Using the unnamed code with r2SCAN+rVV10, we calculate the ionisation energy of 10 sheets that contain oxygen, one at a time, until one reaches 5.55 eV within 0.10 eV.

We start from the mean nearest-neighbour distance of the candidates, as found in earlier calculations.

| candidate | form | mean nearest-neighbour distance (Å) |
|---|---|---|
| MoO3 | 2 layers | 1.7545 |
| NiO2 | 2 layers | 1.8551 |
| PdN2O6 | 2 layers | 1.3279 |
| NbI2O | 2 layers | 2.3349 |
| CoMoTeO6 | single layer | 1.8464 |
| V2O5 | single layer | 1.6823 |
| TiGeO3 | single layer | 1.9128 |
| CrClO | 3 layers | 2.0879 |
| SnO | 4 layers | 2.1131 |
| Tl2O | 4 layers | 2.5232 |

Since earlier results for sheets that contain oxygen mostly pair a larger mean nearest-neighbour distance with a lower ionisation energy, we choose candidates accordingly.

We start with V2O5, which gives 9.17 eV. To bring the value down, the search moves to a larger mean nearest-neighbour distance and takes Tl2O (2.5232 Å), which gives 4.94 eV. Drawing a straight line through the latest two results gives a mean nearest-neighbour distance of about 2.4019 Å. We calculate NbI2O (2.3349 Å) and obtain 5.51 eV. This crystal fits the search, and no further candidates need to be checked.